At which biaxial strain in its plane does the mean nearest-neighbour distance of WTeSe (single layer) reach 2.582 Å, within 0.001 Å? This is determined by calculations with PBEsol in VASP. Calculations can be carried out at -2, -1, 0, +1 and +2 % and at no other settings.

A first run at 0 % gives 2.594 Å.
Result so far: too high. It is known that stretching a crystal usually moves its atoms apart. Accordingly, -2 % was run next and gave 2.582 Å.
This falls within the tolerance, so no further settings were tried.